Problem: find the pressure for which the mean nearest-neighbour distance of BaMoO3 (cubic perovskite) equals 2.1677 Å within a tolerance of 0.0010 Å. Calculations use r2SCAN in VASP. Consider only 0, 2, 4 and 6 GPa, since runs at any other setting are not possible here.

We begin at 2 GPa and obtain 2.1811 Å. With the value too high, the next setting is chosen on the side indicated by the fact that pressure usually brings the atoms closer together. This is 6 GPa, and the result is 2.1674 Å. Since this agrees with the target 2.1677 Å within the tolerance, the search stops here. Interpolated between the runs, the setting for exactly 2.1677 Å is about 5.91 GPa.